With LAK in VASP, the effective electron mass of 14 crystals that contain nitrogen is calculated in turn to find one within 0.010 mₑ of 0.327 mₑ. The structures were relaxed beforehand with PBEsol. Known values of minimum direct gap from earlier calculations:

```
candidate  structure  minimum direct gap (eV)
Y2AlInN4         R3m                    2.003
ScInN2           R3m                    2.053
ScGaInN3        P3m1                    2.610
YGaInN3         C2/m                    1.614
ScAl4GaN6         Cm                    4.419
Al3BN4            Pm                    5.301
Ga2InBN4          Cm                    1.707
Sc3InN4         R-3m                    2.273
Al2GaInN4       P3m1                    2.000
Ge2SiN4           Pm                    3.819
In3BN4            Pm                    0.643
Y2Sc2GaN5         Cm                    1.777
Al2InN3           Cc                    2.904
Ge2SiN4           Cc                    3.532
```

For crystals that contain nitrogen, earlier results link a larger minimum direct gap to a larger effective electron mass in most cases, which guides the choice of candidate.

Calculated first, Al2InN3 gives 0.276 mₑ. The value is too low, so Ge2SiN4 (Cc) is tried next for its larger minimum direct gap of 3.532 eV. It gives 0.308 mₑ. Through the last two results, a straight line meets the target near a minimum direct gap of 3.905 eV. Ge2SiN4 (Pm), with 3.819 eV, is closest of those left and gives 0.331 mₑ. The search therefore ends here with the crystal sought.